The question is at which share of Al replaced by Ga the mean nearest-neighbour distance of LiAlO2 (R-3m) reaches 1.9635 Å, within 0.0020 Å. We answer it with PBEsol calculations in VASP. Only the settings 0, 33.3, 66.7 and 100 % can be used here, so any value in between has to be judged from these runs.

We start at 66.7 %. This gives 1.9855 Å. That is too high, and a single run does not tell us which way to move. A second run at 33.3 % gives 1.9669 Å. We moved toward the target but did not reach it, so we continue to 0 %. The result is 1.9624 Å. The target is met at 0 %, with 1.9624 Å.